To find the biaxial strain in the (010) plane that brings the minimum direct gap of SiGe4SnN8 (C2/m) to 2.664 eV within 0.050 eV, a series of HSE06@PBE calculations was run in GPAW. Before these calculations, the structures were relaxed using PBE. Calculations are, however, available only at -1.2, 0, +1.2 and +2.4 %, so the answer must be drawn from these settings alone.

We begin at 0 %, which gives 2.389 eV. The value falls short of the target. Since one run alone does not reveal the direction of change, a further calculation is performed at +2.4 %, yielding 1.745 eV.

A straight line through the last two runs reaches the target at about −1.0 %. The nearest available setting is −1.2 %, which gives 2.674 eV. The target of 2.664 eV is reached at −1.2 %, with a value of 2.674 eV, after three runs.